Finding the biaxial strain in the (100) plane at which SiGeSnN4 (Pm) reaches the wanted band gap

At what biaxial strain in the (100) plane does SiGeSnN4 (Pm) reach a band gap of 1.443 eV, to within 0.030 eV? I run PBE calculations in Quantum ESPRESSO to answer that. Keep in mind that the setup allows 0, +1.5, +3 and +4.5 % and nothing else.

I start at +4.5 % and get 1.001 eV. A value below the target came from the very first run, which used an extreme setting. Only the settings on the opposite side are left, and +3 % is tried next, giving 1.232 eV.

A straight line through the last two results points to about +1.6 %. I run +1.5 %, the closest setting available, and it gives 1.437 eV. That result is close enough to 1.443 eV, and the search ends after three runs.